# Finding the share of Mo replaced by Ru at which Mo (bcc) reaches a target lattice parameter a

At which share of Mo replaced by Ru does the lattice parameter a of Mo (bcc) reach 3.16 Å, within 0.01 Å? Calculations with PBE in the unnamed plane-wave code answer this. Runs can only be done at 0, 25, 50, 75 and 100 %. Nothing in between is available.

The first run, at 25 %, gives 3.13 Å. The value is below the target. To find the direction, a second run is made at 50 %, giving 3.11 Å. The last step went the wrong way, so the next run is at 0 %, on the other side. It gives 3.16 Å. This meets the tolerance, which ends the search after three runs.